The task is to find, among 12 chlorine-doped crystals, one whose substitution energy equals 5.16 eV to within 0.20 eV. Candidates are calculated one after another with SevenNet-l3i5, using SevenNet. Each candidate's distance to the site's neighbours is known from earlier work of this kind and is shown in the following table.

| candidate | crystal structure | defect | mean distance to neighbours (Å) |
|---|---|---|---|
| SrCaRu2O6 | Amm2 | Cl-doped, cell of 30 atoms | 2.2203 |
| GeSnO4 | Cmmm | Cl-doped, cell of 24 atoms | 2.4140 |
| Pb3SeS2 | I4/mmm | Cl-doped, cell of 30 atoms | 3.2052 |
| Mg3Pb4Se4S3 | R3m | Cl-doped, cell of 42 atoms | 3.0280 |
| Al6C3N2 | R-3m | Cl-doped, cell of 33 atoms | 2.4458 |
| Al2O3 | R-3c | Cl-doped, cell of 40 atoms | 2.2108 |
| Pb2TeS | R-3m | Cl-doped, cell of 28 atoms | 3.2071 |
| AlGaO3 | R32 | Cl-doped, cell of 40 atoms | 2.2522 |
| CsO | Immm | Cl-doped, cell of 32 atoms | 3.1710 |
| GaN | zinc blende | Cl-doped, cell of 32 atoms | 2.3649 |
| MgZn3O4 | P3m1 | Cl-doped, cell of 32 atoms | 2.4053 |
| Ca3PbF8 | Cmmm | Cl-doped, cell of 24 atoms | 2.9032 |

Previous results for chlorine-doped crystals reveal that the distance to the site's neighbours and the substitution energy tend to move in opposite directions, those with a larger distance to the site's neighbours mostly having a lower substitution energy. This helps to narrow the search.

For Cl-doped MgZn3O4, the first crystal examined, the result is 2.00 eV. Too low, then. Moving to a smaller distance to the site's neighbours leads to Cl-doped Al2O3 (2.2108 Å), for which the calculation returns 6.69 eV. A linear estimate from the last two results gives a distance to the site's neighbours of about 2.2743 Å. Cl-doped AlGaO3 is nearest among those left. Its distance to the site's neighbours is 2.2522 Å, and it gives 5.11 eV. This crystal fulfils the requirement, and no further candidates need to be examined.